Our question concerns CaGe2O5 (P-1): what strain along [010] under uniaxial stress brings its minimum direct gap to 2.432 eV, give or take 0.002 eV? To find out, we run PBE calculations in VASP 6.6.1. For this task, the runs have been set up at -1.5, 0, +1.5 and +3 % and at no other settings.

Our first run is at 0 %, and it comes out at 2.427 eV. That is below the target, but one point is not enough to know in which direction to move. A second run at +1.5 % gives 2.392 eV. Because the result moved away from the target, we switch to the opposite side and run at -1.5 %, which gives 2.431 eV. This result is within the tolerance, which completes the search.